# How the mean nearest-neighbour distance of NbCl4 (C2/m) depends on share of Cl replaced by Br: status of the search

My target is a mean nearest-neighbour distance of 2.48 Å for NbCl4 (C2/m), with a tolerance of 0.01 Å. I vary the share of Cl replaced by Br and calculate each setting with r2SCAN+D3(BJ)-ATM in the unnamed plane-wave code. I have set up calculations at 0, 37.5, 62.5, 87.5 and 100 % only. Settings between these values are not possible.

At 100 % I get 2.54 Å.

Since the first value, taken at one end of the available settings, was too high, the remaining candidates all lie on a single side. Next comes 62.5 %, and it gives 2.48 Å.

That is close enough to the target of 2.48 Å, and the search ends here.